Ti3VSi2Ge2 (Pm): setting the mean nearest-neighbour distance by biaxial strain in the (010) plane

The question is which biaxial strain in the (010) plane brings the mean nearest-neighbour distance of Ti3VSi2Ge2 (Pm) to 2.5016 Å, within 0.0020 Å. Calculations with SevenNet-0 in SevenNet answer it. The available settings are -2.4, -1.2, 0, +1.2 and +2.4 %. No others can be run.

First setting: -2.4 %. Result: 2.4732 Å. So far the result is too low. Since stretching a crystal usually moves its atoms apart, the next setting is -1.2 %. It gave 2.4837 Å.

A straight line through the last two results points to roughly +0.8 %. The next run uses +1.2 %, the nearest setting. It yields 2.5014 Å. This is within the tolerance. The search ends.

Run log, in order of execution:

| strain (%) | mean nearest-neighbour distance (Å) |
|---|---|
| -2.4 | 2.4732 |
| -1.2 | 2.4837 |
| 1.2 | 2.5014 |